## Finding a crystal with a given band gap among crystals that contain indium

I search 10 crystals that contain indium for a band gap of 1.0 eV, within 0.1 eV, calculating each candidate in turn with TPSS in VASP 6.6.1. Before these calculations, I relaxed the crystal structures with PBE. I start from the known mean atomic mass of the candidates, listed here.

| candidate | structure | mean atomic mass (u) |
|---|---|---|
| AlGa2In2As5 | Cm | 77.1 |
| Y2InN3 | P-3m1 | 55.8 |
| InSe | Pnnm | 96.9 |
| In4SbAs2P | R3m | 95.2 |
| GaIn4Sb4As | R3m | 109.1 |
| Al2In3Sb3P2 | Imm2 | 82.6 |
| GaInAs2 | P3m1 | 83.6 |
| AlIn5P6 | Cm | 65.6 |
| Li5In3O4 | Pm | 36.9 |
| AlInO3 | R32 | 38.0 |

Earlier results for crystals that contain indium show that those with a higher mean atomic mass mostly have a smaller value of band gap. I use this to choose the next candidate. I start with AlInO3, which gives 2.4 eV. Too high, so I move to a higher mean atomic mass and pick Al2In3Sb3P2 (82.6 u). The result is 0.3 eV. A linear estimate from the last two results gives a mean atomic mass of roughly 67.7 u. The closest remaining candidate is AlIn5P6 (65.6 u), which yields 1.0 eV. This is the crystal I was looking for, so the search ends here.